For CdS (wurtzite) I wanted the biaxial strain in the (0001) plane at which the density reaches 4.85 g/cm³, within 0.01 g/cm³. I searched for it with Stillinger-Weber calculations in LAMMPS. The settings are limited to -0.8, 0, +0.8 and +1.6 %, so any run has to use one of them.

The search began at 0 %, with a result of 4.83 g/cm³. At this point the result was too low. It is known that stretching a crystal usually lowers its density, and that told me which side to search on. The next setting was -0.8 %, with a result of 4.89 g/cm³. This search ended without a match. -0.8 % and 0 % are next to each other among the available settings, and their results enclose 4.85 g/cm³, yet both fall outside the tolerance. I record 0 % as the closest, with 4.83 g/cm³. Interpolating linearly between them puts the target at about -0.27 %.